The target is a band gap of 0.760 eV for WTeS (R3m), with a tolerance of 0.010 eV. The pressure is varied, and each setting is calculated with TASK in GPAW. Relaxation of the structures was done earlier, with PBE+D3(BJ). Only the values 0, 1, 2 and 4 GPa can be sampled in the calculations.

We start at 1 GPa. The result is 0.700 eV. The value is too low. With one run, the direction is not yet known. A second run at 4 GPa gives 0.561 eV.

A linear estimate from the last two runs puts the target near −0.3 GPa. The closest setting is 0 GPa. It gives 0.761 eV. The value is within the tolerance. No further runs are needed. The search took three runs.

All runs described above are listed below in the order they were made.

```
pressure (GPa)	band gap (eV)
1	0.700
4	0.561
0	0.761
```